Search over share of Si replaced by As for Ta3WSi2 (C2). Target lattice parameter c: 7.893 Å within 0.002 Å. Each run is a PET-OMAD-S calculation in UPET. The choice is limited to 0, 8.33, 12.5 and 25 %. Runs at other settings are not possible.

First setting 0 %. The value comes out as 7.874 Å. Run one was at an extreme setting. The value was below the target. Only one direction is left to search. 12.5 % was tried next. Result: 7.893 Å. This lies within the tolerance. The search ends.